The maximum zone-centre phonon frequency without LO shift of crystals that contain silver and the search for a target value

Among 13 crystals that contain silver, one with a maximum zone-centre phonon frequency without LO shift of 369 cm⁻¹, within 20 cm⁻¹, is sought. Candidates are calculated one at a time with r2SCAN+D4 in the unnamed code. Earlier calculations supply the mean nearest-neighbour distance for all candidates, which are listed here.

\begin{tabular}{lrr}
\hline
candidate & structure & mean nearest-neighbour distance (Å) \\
\hline
InAgSe2 & I-42d & 2.6114 \\
AgBiAsI & R3m & 2.8865 \\
AlAgSiS4 & I-4 & 2.2068 \\
AgGaS2 & I-42d & 2.3443 \\
AgBiPI & R3m & 2.8336 \\
AgCl & rock salt & 2.7571 \\
KNa2AgO2 & I4mm & 2.1996 \\
AlAgS2 & P6\_3/mmc & 2.3640 \\
Na2TlAgO2 & I4mm & 2.1522 \\
Mg2InAgS4 & I-42m & 2.4601 \\
InAg3 & Cu3Au type & 2.9470 \\
AgBiSbI & R3m & 2.9585 \\
Na2InAgO2 & I4mm & 2.1205 \\
\hline
\end{tabular}

Among crystals that contain silver, a larger mean nearest-neighbour distance mostly goes with a lower maximum zone-centre phonon frequency without LO shift, according to earlier results. The choice of candidate follows this.

1. Calculated first, AgBiPI gives a maximum zone-centre phonon frequency without LO shift of 260 cm⁻¹.
2. That lies below the target. Choosing a smaller mean nearest-neighbour distance leads to AgCl, at 2.7571 Å, which gives 122 cm⁻¹.
3. The result for AgCl moved away from the target, against the rule of thumb, so mean nearest-neighbour distance is not all that counts. The search goes on. Since the value is too low, AgGaS2 follows, with its smaller mean nearest-neighbour distance of 2.3443 Å. The result is 366 cm⁻¹.

It is therefore the crystal that was sought, and no further candidates need checking.